The search covers 12 crystals of space group P3m1 that contain sulfur. Goal: a Debye temperature of 122.4 K, within 7.0 K. Each candidate is run separately with MACE-MPA-0+D3(BJ) in MACE. Candidates and their mean nearest-neighbour distance, from earlier calculations:

| candidate | mean nearest-neighbour distance (Å) |
|---|---|
| Mg3Cd3Se5S | 2.5650 |
| ZnHg2Te2S | 2.6546 |
| Zn3Cd2HgS6 | 2.4089 |
| Mg3Zn2CdS6 | 2.3916 |
| BeCdSeS | 2.2375 |
| Be3Cd3Se5S | 2.3224 |
| CdHgSeS | 2.5921 |
| Al2CS | 2.0184 |
| Zn3Hg3Te5S | 2.6540 |
| Zn2Cd4SeS5 | 2.4541 |
| Cd4Hg2SeS5 | 2.5564 |
| Zn3Be2HgS6 | 2.2355 |

Among crystals of space group P3m1 that contain sulfur, those with a larger mean nearest-neighbour distance mostly have a lower Debye temperature, according to earlier results. The choice follows that. Al2CS comes first, with a Debye temperature of 605.8 K. To bring the value down, the next candidate has a larger mean nearest-neighbour distance: Zn3Hg3Te5S (2.6540 Å). It returns 149.1 K. Too high. A crystal with a larger mean nearest-neighbour distance comes next: ZnHg2Te2S, at 2.6546 Å. It gives 119.7 K. That matches 122.4 K within the tolerance, so this is the crystal.